### Locating a desired value of maximum zone-centre phonon frequency without LO shift among crystals of the CsCl type that contain cadmium

To find which of 10 crystals of the CsCl type that contain cadmium reaches a maximum zone-centre phonon frequency without LO shift of 85 cm⁻¹ to within 3 cm⁻¹, candidates were calculated in turn using r2SCAN as implemented in VASP. The table below lists the candidates together with their volume per atom, taken from earlier calculations.

```
candidate,volume per atom (Å³)
GdCd,26.57
ScCd,21.93
MgCd,20.82
SrCd,33.00
MnCd,18.25
LuCd,24.31
BaCd,37.84
CdAg,18.74
CaCd,27.99
CdAu,18.96
```

In earlier results for crystals of the CsCl type that contain cadmium, the maximum zone-centre phonon frequency without LO shift mostly falls as the volume per atom rises, and this relation guided which candidate came next. The first candidate is ScCd, whose maximum zone-centre phonon frequency without LO shift comes out as 176 cm⁻¹. This is too high, so a crystal with a larger volume per atom is taken next: BaCd, with a volume per atom of 37.84 Å³. It gives 85 cm⁻¹. This crystal is therefore the one that was sought, and the search ended there.